We want to find the strain along [0001] under uniaxial stress at which ZrSiC2 (R3m) has a mean nearest-neighbour distance of 1.981 Å, to within 0.001 Å, using PBEsol calculations in VASP. Calculations are available only at the following settings: -0.8, 0, +0.8 and +1.6 %.

Starting at 0 %, the result is 1.971 Å. The value so far is too low. Since stretching a crystal usually moves its atoms apart, the next setting to try is +0.8 %, which gives 1.976 Å. Following a straight line through the previous two results leads to about +1.60 %, so the next run is at +1.6 %. It gives 1.981 Å. With that, the target is met within the tolerance, and the search ends.

The following table gathers the runs described in this section, arranged in the order in which they were performed.

```
strain (%)  mean nearest-neighbour distance (Å)
0                                         1.971
0.8                                       1.976
1.6                                       1.981
```